At which biaxial strain in the (001) plane does the volume per atom of Si2GeO6 (C222) come to 14.649 Å³, within 0.020 Å³? We answer this with r2SCAN calculations in VASP 6.6.1. Runs are available at -1.6, -0.8, 0, +0.8 and +1.6 % and at no other setting.

The first run, at 0 %, gives 14.523 Å³. It is known that stretching a crystal usually gives it more volume. As the present result is too low, the search continues with +1.6 % and finds 14.690 Å³. The runs at 0 % and +1.6 % enclose the target. We choose +0.8 % in between and obtain 14.610 Å³. Settings +0.8 % and +1.6 % are neighbours, and their results enclose the target of 14.649 Å³. Neither result lies within the tolerance, so the search stops without a match. The nearest result belongs to +0.8 % (14.610 Å³), and a straight line between the two reaches 14.649 Å³ at roughly +1.19 %.

The table below lists every run described above, in the order we carry them out.

```
strain (%)  volume per atom (Å³)
0                         14.523
1.6                       14.690
0.8                       14.610
```